Among 13 crystals of space group P3m1, a crystal with a volume per atom of 17.2 Å³, within 0.9 Å³, was sought. Candidates were calculated one after another with PBE in VASP.

The mean atomic mass was already known for every candidate, as listed below.

| candidate | mean atomic mass (u) |
|---|---|
| Si5GeC6 | 23.76 |
| B3AsN2 | 22.56 |
| AlRuN | 47.35 |
| GaIn3As4 | 89.23 |
| Be5Te2 | 42.89 |
| Bi2Se3 | 130.97 |
| LiAl4O | 21.81 |
| NaSr2 | 66.08 |
| LiAl2B2 | 16.50 |
| Zn2BeO3 | 31.29 |
| Al5GaP6 | 32.54 |
| Ge2Sn | 87.99 |
| MgS | 28.18 |

For crystals of space group P3m1, earlier results showed that the volume per atom was mostly larger where the mean atomic mass was higher. The search made use of this.

1. Bi2Se3 was calculated first and gave 31.9 Å³.
2. This was too high, so a crystal with a lower mean atomic mass came next: GaIn3As4, with 89.23 u. It gave 28.2 Å³.
3. The value lay above the target. NaSr2, with a lower mean atomic mass of 66.08 u, was calculated next and gave 75.7 Å³.
4. With NaSr2, the result went the wrong way despite the rule of thumb, which showed that the mean atomic mass alone did not settle the matter. The search was continued. Since the value was above the target, the search moved to a lower mean atomic mass with LiAl2B2, at 16.50 u, which gave 12.0 Å³.
5. From the last two results, a straight line gave a mean atomic mass of roughly 20.55 u for the target. LiAl4O, with 21.81 u, was nearest among those left and gave 16.6 Å³.

This was the crystal that had been looked for, and the search ended.